**Finding the biaxial strain in the (010) plane that gives BaGa2As2 (P2_1/c) the wanted band gap**

For BaGa2As2 (P2_1/c), I look for the biaxial strain in the (010) plane that brings the band gap to 1.650 eV, with a tolerance of 0.010 eV. Each run is an HSE06@PBE calculation in GPAW 26.7.0. The geometries were fixed in advance by a relaxation with PBEsol, and these calculations used them as they were. For this question, I am limited to -4.5, -3, -1.5 and 0 %.

My first run is at −4.5 %. The result is 1.528 eV. My first run used a setting at the end of the range, and its value came out too low. Only settings on one side remain, so I try −1.5 % next, which gives 1.739 eV. A linear estimate based on the last two runs gives about −2.8 %. Since −3 % is the nearest setting available, I run it and find 1.651 eV. The result is close enough to the target, so I end the search after three runs.